Using the unnamed code with HISS, we calculate the Young's modulus of 8 crystals that contain phosphorus one by one until one comes to 78.11 GPa, within 9.00 GPa. Earlier calculations already provide the volume per atom for every candidate, listed here.

| candidate | volume per atom (Å³) |
|---|---|
| Al3BAs2P2 (Fmm2) | 18.893 |
| AlB3As2P2 (Fmm2) | 14.472 |
| Ag3P (ReO3 type) | 27.748 |
| Na3P (ReO3 type) | 41.137 |
| Sr2NiCuP2 (P-6m2) | 20.176 |
| Zn3In3As2PTe3 (Cm) | 27.715 |
| Zn3In3AsP2Te3 (Cm) | 27.218 |
| B4AsP3 (Cm) | 11.926 |

For crystals that contain phosphorus, earlier results link a larger volume per atom to a lower Young's modulus in most cases. Candidates are picked with this in mind.

First, Al3BAs2P2: the result is 161.31 GPa. Too high. The next choice is Zn3In3AsP2Te3, whose volume per atom of 27.218 Å³ is larger, and its result is 80.07 GPa. This crystal falls within the tolerance and is therefore the match. The search took two runs.